The problem is to find which of 13 films with (010) faces has an electron affinity of 2.7 eV, within 0.1 eV. The electron affinity is calculated with PBEsol in GPAW, for one candidate at a time. Earlier calculations provide the band gap for every candidate. These values are collected below.

```
candidate          crystal structure             film  band gap (eV)
Cs2CuAuO2(010)                  C2/m           11.6 Å          0.917
ScInN2(010)                     Pmmn            6.9 Å          1.306
AgBiO2(010)                     C2/m            3.5 Å          1.975
Ca2Ge2Te3Se3(010)                 Cm            4.8 Å          1.255
Mg2SiO4(010)                    Pbam            8.8 Å          3.653
SrSnO2(010)                   P2_1/m            8.9 Å          1.964
CsRbSiI5Br(010)                 Imm2            7.9 Å          0.668
Mg3ZnO4(010)                    C2/m            7.5 Å          1.375
Bi2O3(010)                    P2_1/c            8.1 Å          2.353
Si2Ge3Sn(010)                     Cm  4.0 Å, H-capped          1.898
Al2In2BAs5(010)                   Cm            7.9 Å          0.841
In2IBr(010)                     Amm2           11.6 Å          1.239
BaCl2(010)                      Pnma            7.0 Å          5.168
```

Earlier results for films with (010) faces show that those with a larger band gap mostly have a smaller electron affinity. This guides the choice of the next candidate. The search starts at CsRbSiI5Br(010), whose calculated electron affinity is 5.0 eV. The result exceeds the target. We therefore turn to Mg2SiO4(010), whose band gap is larger at 3.653 eV, and obtain 2.3 eV. This is too low, so a crystal with a smaller band gap is taken next: Bi2O3(010), with a band gap of 2.353 eV. It gives 2.8 eV. This crystal is therefore the one sought, and the search ends here.